Which of the crystals that contain lead has the wanted formation energy

The task is to find, among 9 crystals that contain lead, one whose formation energy is -0.278 eV/atom, within 0.030 eV/atom. I calculate candidates one by one with PET-OMAD-S in UPET 0.3.1. We already have the mean nearest-neighbour distance for every candidate from earlier calculations. They are:

```
candidate            mean nearest-neighbour distance (Å)
ZnPb4Se5 (I-4m2)                                   2.793
Si6Ge2PbC5 (R3m)                                   2.034
WPb3S6 (Fm-3m)                                     2.615
MgPbC2N4 (C2/m)                                    1.521
HgSnPbS3 (I4mm)                                    2.658
Pb4Te2SeS (Pm)                                     2.935
Ge3Pb5C2 (I-4m2)                                   2.532
Cs2CdPbBr3Cl3 (R3m)                                2.901
ZnPb2Te3 (P-3m1)                                   3.036
```

Earlier results for crystals that contain lead show that those with a larger mean nearest-neighbour distance mostly have a lower formation energy, and I use that to guide the choice.

1. The first candidate is Ge3Pb5C2, with a formation energy of 0.861 eV/atom.
2. Too high, so I move to a larger mean nearest-neighbour distance. ZnPb2Te3 has 3.036 Å and comes out at -0.282 eV/atom.

This meets the target -0.278 eV/atom within the tolerance, and the search ends with this crystal.